This search went through 14 crystals that contain tin to find one with a formation energy of −0.2903 eV/atom, within 0.0400 eV/atom, with the formation energy obtained for each candidate in turn from rev-vdW-DF2 calculations in Quantum ESPRESSO. The table below gives the mean nearest-neighbour distance for each candidate, taken from calculations made earlier.

```
candidate	structure	mean nearest-neighbour distance (Å)
Ge2Sn3Se5S5	P3m1	2.597
Ta2Si3Sn2C3	R3m	2.151
Cd3SnTe2Se2	P4mm	2.882
ZnSnSeS	R3m	2.497
GeSnSe2	Pmc2_1	2.634
Sc6Sn3Te11Se	Cm	2.910
CuAgSn2	P4mm	2.815
MoSn2S6	R-3	2.467
ZnSnS2	P-6m2	2.427
Sn2SeS	P2_1/m	2.704
SnPbBr4	P2/m	3.024
SnPbI4	C2/m	3.214
PtSnSe3S	C2/m	2.517
PtSiSnC	R3m	2.104
```

Earlier results for crystals that contain tin showed that those with a larger mean nearest-neighbour distance mostly had a lower formation energy, and this guided the choice of candidates.

GeSnSe2 was taken first, and its formation energy came out at −0.3543 eV/atom. Since the value was too low, the next candidate had a smaller mean nearest-neighbour distance. This was Ge2Sn3Se5S5, with a mean nearest-neighbour distance of 2.597 Å, and it gave −0.3091 eV/atom. This was the crystal we had been looking for, and the search ended there.